# In search of the right thickness of a film with (100) faces: the electron affinity of WO3 (P4/ncc)

The aim here is to find the thickness of a film with (100) faces at which WO3 (P4/ncc) attains an electron affinity of 7.205 eV, to within 0.080 eV. The answer comes from calculations with PBEsol, run in VASP. Calculations are available only at the following settings: 5.3, 7.9, 10.5 and 13.2 Å.

At 13.2 Å, the starting point, the calculation returns 7.554 eV.

Since the first run already used an extreme setting and its result came out too high, there was no choice about the direction of the next step. That step was 10.5 Å, with a result of 7.176 eV. The value is acceptably close to 7.205 eV, and no further runs are required.